Which of 12 crystals of space group P-4m2 has a formation energy of −0.98 eV/atom, to within 0.05 eV/atom, is determined by calculating one candidate after another with SevenNet-l3i5 in SevenNet.

The candidates are listed below together with their volume per atom, taken from earlier calculations.

| candidate | volume per atom (Å³) |
|---|---|
| Bi2TeCl2O | 24.940 |
| ZrSnTe4 | 32.494 |
| In6SbAs2P3 | 29.131 |
| ZrHf3S8 | 20.814 |
| Zn4TeSeS2 | 23.311 |
| Nb5Ga2W | 17.151 |
| SiGe2Pb | 27.029 |
| ZrTiSe4 | 23.332 |
| In3AgAs2Se2 | 29.340 |
| In2O3 | 14.721 |
| ZrHfTa2O8 | 11.224 |
| ZnGeO2 | 15.045 |

The choice of the next candidate was guided by earlier results for crystals of space group P-4m2, according to which the formation energy mostly rises with the volume per atom.

The search is started with ZrSnTe4, which gives −0.39 eV/atom. This result is too high, so a crystal with a smaller volume per atom is taken next: SiGe2Pb, with a volume per atom of 27.029 Å³. It gives 0.16 eV/atom. The result for SiGe2Pb moved away from the target, contrary to the rule of thumb, so the volume per atom alone does not determine the outcome. The search is continued. With the result above the target, Nb5Ga2W is selected next for its smaller volume per atom of 17.151 Å³. This yields −0.18 eV/atom. A crystal with a smaller volume per atom is required because the result lies above the target. In2O3, with a volume per atom of 14.721 Å³, is calculated next and gives −1.24 eV/atom. From a linear estimate, a volume per atom of about 15.317 Å³ is expected to give the target. The calculation is therefore performed for ZnGeO2 (15.045 Å³), the closest remaining candidate, giving −0.98 eV/atom. This crystal is thus the one sought, and no further candidates were calculated. In total, five runs were made.